## Selection of a crystal by maximum zone-centre phonon frequency without LO shift from crystals of three elements

The question is which of 8 crystals of three elements has a maximum zone-centre phonon frequency without LO shift of 685 cm⁻¹, within 20 cm⁻¹. The maximum zone-centre phonon frequency without LO shift is calculated with MACE-MPA-0 in MACE 0.3.16, one candidate at a time. Values of the bulk modulus from earlier calculations are available for all candidates and are given in the table.

```
candidate  structure  bulk modulus (GPa)
WGeC2          P-4m2              205.58
LaNbSe4         C2/c               42.02
TaCrH           Amm2              200.93
Gd2Se2S        P-6m2               60.67
MgZr4O8         R-3m              104.17
WMo4C5          Amm2              386.65
Zn3SeO2         Imm2               94.13
In2Ag3Sn      P4/mmm               54.01
```

In earlier results for crystals of three elements, the bulk modulus and the maximum zone-centre phonon frequency without LO shift mostly rise together, and this relation guided which candidate came next. The initial candidate, Gd2Se2S, has a calculated maximum zone-centre phonon frequency without LO shift of 344 cm⁻¹. Since the value falls short of the target, the next candidate is TaCrH, whose bulk modulus is higher at 200.93 GPa. Its result is 1399 cm⁻¹. Drawing a straight line through the last two points suggests a bulk modulus of roughly 106.01 GPa, and MgZr4O8, at 104.17 GPa, is the closest candidate left. Its value is 523 cm⁻¹. The search ended without a match. Taken together, the results and the rule that guided the search place the sought crystal at a bulk modulus between 104.17 GPa and 200.93 GPa, yet none of the remaining candidates falls within that interval. The closest value obtained was that of MgZr4O8, at 523 cm⁻¹.